# Locating a target formation energy within crystals of three elements

Target: formation energy of −2.7162 eV/atom, tolerance 0.1000 eV/atom. Candidates: 13 crystals of three elements. Method: PBEsol. Program: VASP. Calculations are made one candidate at a time.

The mean nearest-neighbour distance of each candidate, known from earlier calculations, is listed below.

```
candidate         structure  mean nearest-neighbour distance (Å)
TiNbS4                 Cmmm                               2.3776
IrRuSi2              P4/mmm                               2.5453
ZrSiO4                 Cmmm                               1.8529
ZrWN2                  R-3m                               2.1938
HfTi3H8              I4/mmm                               1.9156
Li2Si2O5               Ccc2                               1.6867
HfV2N3                P-3m1                               2.0950
Cs4Br3Cl              Im-3m                               3.6439
TaMoN                P4/nmm                               2.1686
KBaF3      cubic perovskite                               2.5072
CdPb5Te6               C2/m                               3.1145
WMoO6                I4/mmm                               1.8769
Co2Rh2Ru             I4/mmm                               2.5259
```

Selection rule, valid for crystals of three elements: a larger mean nearest-neighbour distance mostly indicates a higher formation energy, according to earlier results.

The search begins with IrRuSi2, which gives −0.5237 eV/atom. The value is too high. Li2Si2O5, with its smaller mean nearest-neighbour distance of 1.6867 Å, is calculated next and yields −2.7096 eV/atom. This is the crystal that was looked for. No further candidates are examined.